Screening crystals that contain rubidium for a given mean nearest-neighbour distance

The aim is to find, among 14 crystals that contain rubidium, one with a mean nearest-neighbour distance of 2.087 Å, within 0.040 Å. Candidates are calculated one after the other with LAK in VASP. The mean atomic mass of every candidate is already known and is listed below.

| candidate | mean atomic mass (u) |
|---|---|
| RbMgF3 (cubic perovskite) | 33.35 |
| Rb2PdCl4 (P4/mmm) | 59.88 |
| RbCaF3 (cubic perovskite) | 36.51 |
| Rb2Se (antifluorite) | 83.30 |
| RbKSn8P6O24 (R3) | 41.10 |
| RbKCrF6 (F-43m) | 32.28 |
| RbK2AuO (P4/mmm) | 75.33 |
| RbS3Br (R3m) | 52.31 |
| RbK2ScCl6 (Fm-3m) | 42.13 |
| RbK2BiCl6 (Fm-3m) | 58.53 |
| RbBrO3 (R3m) | 42.67 |
| RbHgBr3 (cubic perovskite) | 105.15 |
| Rb2HgF4 (I4/mmm) | 63.93 |
| RbK2SbCl6 (Fm-3m) | 49.81 |

For crystals that contain rubidium, earlier results link a higher mean atomic mass to a larger mean nearest-neighbour distance in most cases. Candidates are chosen with this in mind.

1. The first candidate is RbK2ScCl6. Its mean nearest-neighbour distance comes out as 2.821 Å.
2. The result exceeds the target. Next comes RbKCrF6, whose mean atomic mass is lower at 32.28 u. Result: 2.082 Å.

The search ends with this crystal.